### Dependence of the work function of ZrTiSe4 (single layer) on the share of Se replaced by Te and search for a target value

The share of Se replaced by Te at which the work function of ZrTiSe4 (single layer) reaches 5.374 eV, within 0.010 eV, is determined from calculations with LDA in CP2K. The set of settings for which runs are possible is limited to 0, 12.5, 50 and 75 %.

The search is started at 0 %, which yields 5.454 eV. A value that was too high was obtained at the extreme setting used first, so that only one side of the range was left to be searched. The calculation with 50 % gave 5.199 eV. The last two runs define a straight line that meets the target near 16 %. The closest setting that can be used is 12.5 %, which gives 5.381 eV. The target value, 5.374 eV, is thus reached within the tolerance, and the search was stopped.